The task: among 11 crystals that contain silicon, find one with an effective electron mass of 0.315 mₑ, within 0.060 mₑ. Each candidate takes an AM05 calculation in SIESTA, run one after another. The crystal structures were relaxed beforehand with another method, PBEsol.

From earlier calculations we already know the band gap for each candidate:

| candidate | band gap (eV) |
|---|---|
| ZnGa6SiN8 (P-42m) | 1.8 |
| Si2SnO6 (C2) | 3.4 |
| Mg2HfSiO6 (Cc) | 4.6 |
| SiGe (R3m) | 0.5 |
| ZrSiO4 (P2) | 4.5 |
| SiS2 (I-42d) | 2.9 |
| SiGe3Sn2N8 (C2/m) | 0.9 |
| Si2GeSnO8 (Imm2) | 2.3 |
| Hf2SiGeO8 (I-4) | 4.4 |
| SiO2 (P6_3/mmc) | 6.3 |
| ZrSi2O6 (C2) | 5.3 |

Among crystals that contain silicon, a larger band gap mostly goes with a larger effective electron mass, according to earlier results. This helps us choose.

First comes ZnGa6SiN8: 0.190 mₑ. Too low. We pick a crystal with a larger band gap, Si2GeSnO8 (2.3 eV), and get 0.309 mₑ. This is the crystal we were looking for.